The question here concerns AlNi2 (P-3m1): what biaxial strain in the (11-20) plane brings its volume per atom to 11.32 Å³, give or take 0.02 Å³? Calculations with PET-OMAD-S, carried out in UPET 0.3.1, provide the answer. For this question we are restricted to runs at -1, 0, +1 and +2 %.

The first run, at 0 %, gives 11.19 Å³.

The result up to this point is too low. It is known that stretching a crystal usually gives it more volume, so the setting has to be shifted accordingly, and with +1 % the calculation gives 11.33 Å³. The result is close enough to the target value of 11.32 Å³ to fall within the tolerance, and the search is complete after two runs.